The aim is to find which of 11 crystals of the Cu3Au type has a bulk modulus of 293.80 GPa, to within 8.00 GPa. The bulk modulus is calculated for one candidate at a time with PET-OMAD-S in UPET.

The mean nearest-neighbour distance of each candidate, known from earlier calculations, is listed below.

```
candidate  mean nearest-neighbour distance (Å)
CaAg3                                    3.028
CuPt3                                    2.715
Pd3Pb                                    2.856
LiLa3                                    3.519
LaBi3                                    3.509
CuIr3                                    2.677
CaPb3                                    3.438
AgPt3                                    2.784
AuPt3                                    2.796
LaPb3                                    3.468
Mg3Sb                                    3.165
```

For crystals of the Cu3Au type, previous results suggest that the bulk modulus is mostly lower when the mean nearest-neighbour distance is larger, and the candidates are chosen with this in mind.

1. First, LaBi3 is calculated: 50.91 GPa.
2. Since this lies below the target, the next candidate is CuIr3, with a smaller mean nearest-neighbour distance of 2.677 Å. It gives 296.61 GPa.

That matches the target of 293.80 GPa, and the search stops after two runs.